Using Stillinger-Weber in LAMMPS 22 Jul 2025, we calculate the Young's modulus of 13 crystals of space group Cm that contain tellurium one by one until a value of 42.4 GPa, within 2.0 GPa, is found. Earlier calculations provide the mean nearest-neighbour distance for every candidate. These values are collected below.

```
candidate      mean nearest-neighbour distance (Å)
ZnCd6Te6Se                                  2.7100
Zn4Te2SeS                                   2.4682
Zn2Cd2HgTe5                                 2.7005
Zn2CdHg3Te6                                 2.7074
Cd5HgTe5S                                   2.7090
Cd6Te2Se3S                                  2.6166
Zn2CdHg2Te5                                 2.7047
Zn3TeSeS                                    2.4339
Zn4Cd2Te2SeS3                               2.4628
HgCdTe2                                     2.7992
ZnHg3Te4                                    2.7204
Zn6TeS5                                     2.3727
Zn2Cd3TeSe4                                 2.5375
```

Among crystals of space group Cm that contain tellurium, a larger mean nearest-neighbour distance has mostly gone together with a lower Young's modulus in earlier results, and the choice of candidates is guided by this.

Starting with Zn2CdHg3Te6, we obtain a Young's modulus of 46.1 GPa. This is too high, so a crystal with a larger mean nearest-neighbour distance comes next: ZnHg3Te4, whose mean nearest-neighbour distance is 2.7204 Å. It gives 42.6 GPa. With this result, the crystal sought has been found, after two runs in total.